The question here is at which biaxial strain in the (010) plane the density of Co2Sb2SO (Pm) reaches 7.590 g/cm³, within 0.010 g/cm³. We answer it with PET-OMAD-S calculations in UPET 0.3.1. Only the following settings are available for runs: -1.5, -0.75, 0, +0.75 and +1.5 %.

The first run, at +1.5 %, gives 7.383 g/cm³. We know that stretching a crystal usually lowers its density. With the current value too low, the workflow steps to +0.75 % and obtains 7.432 g/cm³. Going by a straight line through the two latest results, the target should be at roughly −1.67 %. So we take −1.5 %, the nearest available, and obtain 7.587 g/cm³. This meets the target within the tolerance. The search took three runs in total.